Target product of resistivity and mean free path across crystals that contain molybdenum

One at a time, 15 crystals that contain molybdenum are calculated with r2SCAN in the unnamed code until one reaches a product of resistivity and mean free path of 16.7 ×10⁻¹⁶ Ω m², within 0.7 ×10⁻¹⁶ Ω m².

The volume per atom of every candidate is known from earlier calculations:

| candidate | volume per atom (Å³) |
|---|---|
| TiNbMo2 (P2/m) | 16.266 |
| WMo (CsCl type) | 15.760 |
| PtWMo2 (P4/mmm) | 15.448 |
| TaNbMo2 (P2/m) | 16.672 |
| HfWMoC2 (R3m) | 12.639 |
| NbMoSi4 (C2/m) | 13.988 |
| AlMoN2 (P3m1) | 11.123 |
| W2Mo (P-3m1) | 15.822 |
| TiMoC (I-4m2) | 12.907 |
| ZrMoC2 (P-6m2) | 11.405 |
| TiMo3 (P2/m) | 15.620 |
| TiNbMo2 (Heusler) | 16.175 |
| VMoN (I4_1md) | 11.108 |
| TiMo3 (Immm) | 15.616 |
| ZrW2MoN2 (Amm2) | 13.197 |

The choice draws on earlier results for crystals that contain molybdenum: there, a larger volume per atom usually comes with a smaller product of resistivity and mean free path.

For HfWMoC2, the first candidate, the product of resistivity and mean free path comes out as 9.5 ×10⁻¹⁶ Ω m².

Too low, so the search moves to a smaller volume per atom and takes VMoN (11.108 Å³), which yields 16.4 ×10⁻¹⁶ Ω m².

This crystal is the one sought, and the search ends.